The aim is to identify the share of P replaced by Sb for which the mean nearest-neighbour distance of AlBPN (P-6m2) equals 1.8852 Å to within 0.0090 Å. This is addressed by calculations with GPAW at the PBE+D3(BJ) level. Runs are possible at 0, 33.3, 66.7 and 100 % only, and no other settings were considered.

A first run at 33.3 % gives 1.8547 Å. A second run is required because the first value lies below the target and a single point does not indicate the direction. At 100 %, 2.0023 Å is obtained.

The target is bracketed by the runs at 33.3 % and 100 %. A calculation at 66.7 %, between the two, gives 1.8912 Å. This is within the tolerance of the target, 1.8852 Å, and the search was ended after three runs.